Among 10 crystals of four elements, the aim is to find one whose formation energy equals −1.24 eV/atom to within 0.09 eV/atom. Candidates are calculated one after another with mBEEF in VASP.

Earlier calculations provide the volume per atom for all candidates. These values are collected below.

```
candidate   structure  volume per atom (Å³)
HfZnCu2Se4        I-4                  23.1
LiGaSnS4          I-4                  24.0
Sr2TiSnO6       Fm-3m                  12.8
YScIn2N4          R3m                  12.9
ZrHf2WN4         P3m1                  11.1
Be2GeSnAs4        I-4                  20.9
Cs8TeSeS2        C2/m                  51.4
NaGaSnS4          I-4                  26.6
Zr2TiMoN2        Amm2                  13.9
MgZrTiO5       Cmc2_1                  12.4
```

Within crystals of four elements, earlier results link a larger volume per atom to a higher formation energy in most cases. The candidates are chosen accordingly.

Starting with NaGaSnS4, the formation energy is found to be −0.82 eV/atom. The result lies above the target. The search therefore moves to Be2GeSnAs4, whose volume per atom is smaller at 20.9 Å³, and obtains −0.26 eV/atom. The result for Be2GeSnAs4 moved away from the target, against the rule of thumb, so the volume per atom does not account for everything. The search continues. Because the result is too high, ZrHf2WN4 is calculated next. Its volume per atom of 11.1 Å³ is smaller, and it yields −1.27 eV/atom. The crystal therefore meets the requirement, and no further candidate is examined.